### Which of the crystals that contain iron has the wanted Fermi velocity?

The goal is a Fermi velocity of 2.62 ×10⁵ m/s, within 0.10 ×10⁵ m/s. There are 14 crystals that contain iron to choose from, and each is calculated with revPBE in GPAW 26.7.0 only when needed. Structures were not relaxed with the method used here but earlier, with PBEsol.

The mean atomic mass of each candidate is already known and is listed below:

```
candidate           mean atomic mass (u)
FePd (CsCl type)                      81
FeCo3 (P4/mmm)                        58
MnFeNiPd (P3m1)                       69
AlFe (CsCl type)                      41
FeCoNiPt (Pmmm)                       92
FePd3 (P4/mmm)                        94
FeO (P4_2/mmc)                        36
Fe3Pd (P-6m2)                         68
Fe3Si (Fm-3m)                         49
FeSi (zinc blende)                    42
Fe2CoNi (P4/mmm)                      57
FeSi (rock salt)                      42
FeW3 (R-3m)                          152
FeSi (CsCl type)                      42
```

In earlier results for crystals that contain iron, crystals with a higher mean atomic mass mostly show a higher Fermi velocity. That is the rule used here to select candidates.

As a first candidate, FeO gives 1.67 ×10⁵ m/s. With the value below the target, Fe3Pd is chosen for its higher mean atomic mass of 68 u. It yields 2.14 ×10⁵ m/s. Drawing a straight line through the last two results gives a mean atomic mass of about 101 u. The closest remaining candidate is FePd3, at 94 u, which gives 4.73 ×10⁵ m/s. A straight line through the last two results puts the target at a mean atomic mass of about 73 u. Among the candidates left, MnFeNiPd comes nearest (69 u), and it gives 2.71 ×10⁵ m/s. The search among the candidates therefore ends with this crystal, whose result lies within the tolerance.